# Tuning the band gap of MgO (rock salt) through the biaxial strain in the (001) plane

The question here is which biaxial strain in the (001) plane brings the band gap of MgO (rock salt) to 4.622 eV within 0.030 eV. It is answered with PBEsol calculations in Quantum ESPRESSO. At settings other than -2.4, -1.2, 0, +1.2 and +2.4 %, no runs could be done.

The search begins at +2.4 %, and the result there is 4.284 eV. With the first run at the limit of the range and its value too low, only the settings on the far side were left to try. 0 % came next and gave 4.634 eV. The result lies close enough to 4.622 eV to count as a match, and the search stopped here. If the runs are interpolated, the setting for exactly 4.622 eV is about +0.08 %.